Tuning the density of ZnSe (zinc blende) through the share of Se replaced by S

Aim: find the share of Se replaced by S at which ZnSe (zinc blende) has a density of 5.3 g/cm³, within 0.1 g/cm³, using r2SCAN in VASP 6.6.1. Runs are possible only at 0, 33.3, 66.7 and 100 %.

A first run at 33.3 % yields 4.9 g/cm³. That is too low, and one run does not show which way to go, so a second run follows at 66.7 %: 4.6 g/cm³. Wrong direction. Next is 0 %, on the other side, which gives 5.3 g/cm³. With this result inside the tolerance, the search is complete.

The table lists every run from this page in the order it was made.

```
share replaced (%)  density (g/cm³)
33.3                            4.9
66.7                            4.6
0                               5.3
```